Among 15 crystals that contain oxygen, the one with a volume per atom of 14.00 Å³, within 0.30 Å³, was sought. The volume per atom was calculated for one candidate at a time at the PET-MAD-S 1.6 level with UPET. Values of the mean atomic mass, available for all candidates beforehand, are collected below.

```
candidate  structure  mean atomic mass (u)
Nb3WO8          Cmmm                    49
GeO2        I4_1/amd                    35
Sr2VAlO6       Fm-3m                    35
BiVO4         I4_1/a                    54
YClO          P4/nmm                    47
ZrWO5           I4mm                    51
Ca2As2O7        C2/m                    31
Ag2O       CdI2 type                    77
Sr2TiTaO6     P4/mmm                    50
LiBO2          I-42d                    12
TiSnPb2O6       Pmm2                    68
MgSiSnO5        Amm2                    31
HfWO4         Pmn2_1                    71
ScAlO3           R3c                    24
LuGaO3      P6_3/mmc                    59
```

Among crystals that contain oxygen, a higher mean atomic mass has been found in earlier results to go mostly with a larger volume per atom, and the selection was guided accordingly.

1. The first candidate was Nb3WO8, for which a volume per atom of 11.60 Å³ was obtained.
2. A crystal with a higher mean atomic mass was required, since the result was too low. For TiSnPb2O6, with 68 u, the calculation yielded 13.24 Å³.
3. A straight line through the last two results put the target at a mean atomic mass of about 77 u. Of the candidates left, Ag2O came nearest, at 77 u, and gave 14.15 Å³.

With this value, the crystal sought was found, and no further candidates were examined.